Here are 9 films that contain nitrogen. We want one whose work function comes to 1.765 eV, within 0.060 eV. Candidates are calculated one after another with RPBE in SIESTA 5.4.2. The following table shows the mean nearest-neighbour distance of each candidate. These values come from earlier calculations.

| candidate | crystal structure | film | mean nearest-neighbour distance (Å) |
|---|---|---|---|
| TiMo2N3(101) | – | 8 Å, Ti at the surface | 1.97 |
| Ti7C2N5(100) | C2/m | 9.4 Å | 2.04 |
| VN(10-10) | NiAs type | 4.8 Å | 2.00 |
| VMo2N3(101) | – | 8 Å, V at the surface | 1.94 |
| WMo2N3(101) | – | 8 Å, W at the surface | 1.97 |
| ZrN(001) | rock salt | 4.6 Å | 2.27 |
| Ti2N(001) | rutile | 7.6 Å | 2.02 |
| TiMoN2(11-20) | P-6m2 | 3.5 Å | 1.99 |
| MoN(101) | – | 8 Å, Mo at the surface | 1.97 |

Earlier results for films that contain nitrogen show a pattern. Those with a larger mean nearest-neighbour distance mostly have a smaller work function. That helps steer the search.

1. The search opens with WMo2N3(101). Its work function is 4.503 eV.
2. The result is too high. The next pick is ZrN(001), with a larger mean nearest-neighbour distance of 2.27 Å. It returns 1.744 eV.

This crystal matches 1.765 eV closely enough. The search is over.